Setting the mean nearest-neighbour distance of CuAuSn2 (Imm2) by way of the biaxial strain in the (010) plane

We look for the biaxial strain in the (010) plane that brings the mean nearest-neighbour distance of CuAuSn2 (Imm2) to 2.709 Å (tolerance 0.002 Å), calculating with SevenNet-0 in SevenNet. The choice is limited to -1, 0, +1 and +2 %. Settings in between can't be run.

We start at 0 % and get 2.697 Å. That falls short of the target. A second run at −1 % should show the direction, and it gives 2.709 Å. This meets the target, and we stop.